Target lattice parameter a of Sc3Co2Si3 (Cmcm) via control of pressure

The question is at which pressure the lattice parameter a of Sc3Co2Si3 (Cmcm) equals 3.853 Å, to within 0.004 Å. It is answered by PBEsol calculations carried out in GPAW 26.7.0. Runs are available only at the following settings: 0, 2.5, 5 and 10 GPa.

Run 1, at 0 GPa: 3.892 Å. The current result is too high. It is known that pressure usually shortens the lattice parameters. Accordingly, 2.5 GPa is chosen next. Result: 3.872 Å. Assuming a linear dependence between the last two runs gives 4.9 GPa. The closest setting available, 5 GPa, yields 3.852 Å. The search is terminated: the tolerance is satisfied after three runs.

Each run described above appears below, ordered by time of execution.

| pressure (GPa) | a (Å) |
|---|---|
| 0 | 3.892 |
| 2.5 | 3.872 |
| 5 | 3.852 |